Search over pressure for a chosen lattice parameter a of BN (zinc blende)

The question was at which pressure the lattice parameter a of BN (zinc blende) would be 3.6054 Å, with a tolerance of 0.0030 Å. It was answered by runs with PBEsol in Quantum ESPRESSO. Calculations could be carried out only at 0, 5, 10 and 20 GPa.

A first calculation at 20 GPa yielded 3.5506 Å.

The value so far was too low. Since pressure usually shortens the lattice parameters, the next run used 10 GPa, which gave 3.5777 Å.

A straight line through the last two runs reached the target at about −0.2 GPa. The nearest available setting, 0 GPa, gave 3.6074 Å.

This lay within the tolerance, and no further settings were tried.